Matching a wanted mean nearest-neighbour distance among crystals that contain lead

This search runs through 13 crystals that contain lead, one SevenNet-l3i5 calculation in SevenNet at a time, until a mean nearest-neighbour distance of 2.1959 Å, within 0.0300 Å, turns up. Below, each candidate appears with its known mean atomic mass.

| candidate | mean atomic mass (u) |
|---|---|
| Ti2SnPbS6 (P4/mmm) | 61.4 |
| Zn3PbTe2Se2 (Pm) | 102.1 |
| Cd2PbSe2S (I-4m2) | 103.7 |
| BaZrSnPbO6 (Pmm2) | 65.0 |
| SnPb3 (R3m) | 185.1 |
| ZrSnPb2O6 (R3m) | 72.0 |
| Ga2PbO4 (Ama2) | 58.7 |
| Cr3NiPb4 (P-3m1) | 130.4 |
| PbSO4 (Pmn2_1) | 50.5 |
| ZnPbTeSe (P3m1) | 119.8 |
| Si4PbC5 (I-4) | 38.0 |
| AgPbOF (P4/nmm) | 87.5 |
| Hf2TiPb3O9 (P4/mmm) | 78.0 |

Among crystals that contain lead, a higher mean atomic mass mostly goes with a larger mean nearest-neighbour distance, according to earlier results. The search uses this to pick its next candidate. For Si4PbC5, the first candidate, the calculation returns 1.9299 Å. The result falls short. The next candidate, BaZrSnPbO6, has a higher mean atomic mass of 65.0 u and yields 2.2165 Å. This crystal fits the target, and the search finishes after two runs.